At which biaxial strain in its plane does the ionisation energy of CdI2 (single layer) come to 6.389 eV, within 0.008 eV? The question is addressed by calculations with PBEsol, carried out in GPAW 26.7.0. Because the runs were restricted to 0, +0.75, +1.5 and +2.25 %, intermediate settings are not considered here.

Starting at 0 %, the calculation returns 6.285 eV. Because the opening run at the extreme end of the range already produced a value below the target, the search could move in one direction only. At +1.5 % the result was 6.394 eV. In total two runs were needed, as this result falls within the tolerance. An interpolation between the calculated points places exactly 6.389 eV at about +1.431 %.